Finding the share of Rh replaced by Ru that gives ScRh (CsCl type) a chosen volume per atom

Using PBEsol in Quantum ESPRESSO, we search for the share of Rh replaced by Ru at which the volume per atom of ScRh (CsCl type) equals 16.081 Å³, give or take 0.030 Å³. Since calculations could be done at 0, 33.3, 66.7 and 100 % only, the question must be answered among these values.

A first calculation at 100 % yields 15.890 Å³.

66.7 % comes next, because the first run sat at an extreme of the range and fell short. It gives 15.941 Å³.

That was in the right direction but fell short, so the next run is at 33.3 %, further along, which gives 16.018 Å³.

A straight line through the last two runs reaches the target at about 6 %. The nearest available setting is 0 %, which gives 16.172 Å³.

The target of 16.081 Å³ lies between the results for 0 % and 33.3 %, which are neighbouring settings, but neither result is within the tolerance. The closer of the two is 33.3 %, at 16.018 Å³. A straight line between them would reach the target at about 20 %.

For reference, the table below gathers all the runs, in the order in which they were made.

```
share replaced (%)  volume per atom (Å³)
100                               15.890
66.7                              15.941
33.3                              16.018
0                                 16.172
```